### The pressure at which AgHF2 (R-3m) reaches a chosen density

The task is to find the pressure at which the density of AgHF2 (R-3m) reaches 5.92 g/cm³, within 0.09 g/cm³. We answer it with PBEsol calculations in VASP. Calculations are available only at 0, 4, 8 and 12 GPa, so the answer has to be chosen from among these settings.

A first calculation at 4 GPa yields 5.57 g/cm³. The result up to now is too low. It is known that pressure raises the density, so the setting should be changed in that sense, and we therefore try 8 GPa, obtaining 5.96 g/cm³. Since this lies within the tolerance of the target value, we stop here, having made two runs in total. By interpolation between the runs, the exact target of 5.92 g/cm³ corresponds to about 7.59 GPa.